### Screening crystals that contain silver for a wanted longitudinal speed of sound

The question here is which of 9 crystals that contain silver has a longitudinal speed of sound of 4.49 km/s, within 0.07 km/s. We calculate the longitudinal speed of sound for one candidate at a time with MACE-MPA-0 in MACE. Earlier calculations give the volume per atom for each candidate:

| candidate | structure | volume per atom (Å³) |
|---|---|---|
| Ta2Co3Ag | R-3m | 13.94 |
| AlAgSeS | R3m | 24.19 |
| AlCoAg | I4mm | 14.05 |
| Hf12CoAgBi4 | P-62m | 21.87 |
| Co2CuAg | P4mm | 13.14 |
| MgAg | R-3m | 19.02 |
| InAg5 | P-62m | 18.68 |
| LaHf2AgO6 | P4/mmm | 13.87 |
| Ag2O | Pn-3m | 18.82 |

Earlier results for crystals that contain silver show that those with a larger volume per atom mostly have a lower longitudinal speed of sound. We use that to pick the next candidate. Starting with AlAgSeS, we get 3.76 km/s. That is too low. The next candidate, Hf12CoAgBi4, has a smaller volume per atom (21.87 Å³) and gives 3.62 km/s. The result for Hf12CoAgBi4 moved away from the target, against the rule of thumb, so the volume per atom is not all that counts here. We carry on with the search. Since that falls short, we go for a smaller volume per atom. InAg5, with a volume per atom of 18.68 Å³, gives 3.21 km/s. The result for InAg5 went the wrong way, so the volume per atom alone does not decide it. We continue with the search. Since that falls short, we go for a smaller volume per atom. Co2CuAg, with a volume per atom of 13.14 Å³, gives 4.49 km/s. This is close enough to the target of 4.49 km/s, so the search ends with this crystal after four runs.